**Locating the thickness of a film with (100) faces that yields a desired density of states near the Fermi level for Hf4CdPt (C2/m)**

For Hf4CdPt (C2/m), we vary the thickness of a film with (100) faces until the density of states near the Fermi level matches 2.050 states/eV per atom to within 0.050 states/eV per atom, calculated with PBEsol in VASP. Only the settings 5.6, 11.3, 16.9 and 22.6 Å are admissible for the calculations.

The first run, at 16.9 Å, gives 1.092 states/eV per atom. With the result below the target and only one point available, a run at 22.6 Å tests the direction. It returns 0.958 states/eV per atom.

That step was in the wrong direction. A run on the opposite side, at 11.3 Å, yields 1.261 states/eV per atom. The change was in the right direction but too small. Moving further, to 5.6 Å, yields 2.054 states/eV per atom. No further adjustment is required, as this result meets the tolerance.

The complete sequence of runs is given in the table below.

\begin{tabular}{lr}
\hline
thickness (Å) & DOS within 0.2 eV of the Fermi level (states/eV per atom) \\
\hline
16.9 & 1.092 \\
22.6 & 0.958 \\
11.3 & 1.261 \\
5.6 & 2.054 \\
\hline
\end{tabular}